Goal: a work function of 3.675 eV, within 0.050 eV, among 14 films with (110) faces that contain carbon. Candidates are calculated singly with PBEsol in GPAW 26.7.0.

Previous calculations supply the mean nearest-neighbour distance for all candidates. They are collected in the following table.

| candidate | crystal structure | film | mean nearest-neighbour distance (Å) |
|---|---|---|---|
| TaNbC2(110) | P4/mmm | 11.1 Å | 2.1667 |
| Ta5Nb3W2C10(110) | – | 11 Å, W at the surface | 2.1481 |
| Si3C(110) | Imm2 | 16.1 Å | 1.8963 |
| NbC(110) | zinc blende | 6.8 Å | 2.0185 |
| ZrVC2(110) | P4/mmm | 4.4 Å | 2.0617 |
| Si3Ge2C3(110) | Fmm2 | 7.1 Å | 1.9362 |
| Hf2Ta5Nb3C10(110) | – | 11 Å, Hf at the surface | 2.1845 |
| Ta2NbC3(110) | – | 9 Å, Nb at the surface | 2.1545 |
| W6C5(110) | C2/m | 8.7 Å | 2.0215 |
| Nb6C5(110) | C2/m | 4.5 Å | 2.0630 |
| Ge3C2(110) | Imm2 | 4.9 Å | 2.0042 |
| ZrTi2CN2(110) | I4mm | 8.7 Å | 2.0675 |
| TaC(110) | rock salt | 9.4 Å | 2.1602 |
| Mo6C5(110) | C2/m | 4.4 Å | 2.0153 |

Among films with (110) faces that contain carbon, a larger mean nearest-neighbour distance mostly goes with a smaller work function, as earlier results show. The search uses this to pick candidates. Starting with Ge3C2(110), the work function comes out as 4.445 eV. This is too high, so the next candidate has a larger mean nearest-neighbour distance: Ta5Nb3W2C10(110), at 2.1481 Å. It gives 3.988 eV. Above the target: the next choice is Hf2Ta5Nb3C10(110), with a larger mean nearest-neighbour distance of 2.1845 Å, giving 3.478 eV. Linear estimate for the mean nearest-neighbour distance: about 2.1704 Å. The nearest remaining candidate, TaNbC2(110) at 2.1667 Å, gives 3.703 eV. The match is within the tolerance, so the search over crystals is complete.